Screening crystals that contain aluminium for a target elastic constant C33

This entry searches 12 crystals that contain aluminium for one with an elastic constant C33 of 224.08 GPa, within 8.00 GPa. Each candidate is calculated in turn with SevenNet-0 in SevenNet. For each candidate, the formation energy is known from earlier calculations:

```
candidate	formation energy (eV/atom)
ScAlIn2O4 (P-3m1)	-2.231
Al2CuAg (P-6m2)	-0.094
AlAuS2 (P6_3/mmc)	-0.714
AlIn4As5 (I-4)	-0.285
Hf2AlN (R-3m)	-1.127
Al4NiRhIr2 (P4mm)	-0.914
AlInS3 (R-3)	-0.757
AlInO3 (R-3)	-2.267
Al2Ga5Sb4P3 (R3m)	-0.247
Sc2AlInO6 (R3)	-2.896
AlAuO2 (R-3m)	-1.913
Mn3Al3Ir2 (P-6m2)	-0.417
```

Earlier results for crystals that contain aluminium show that those with a higher formation energy mostly have a lower elastic constant C33, which helps guide the choice.

Starting with Al4NiRhIr2, the calculation gives 214.46 GPa. The value falls short, so the search turns to Hf2AlN, whose formation energy is lower at −1.127 eV/atom. Its result is 220.84 GPa. This is the crystal that was being looked for, so the search ends here.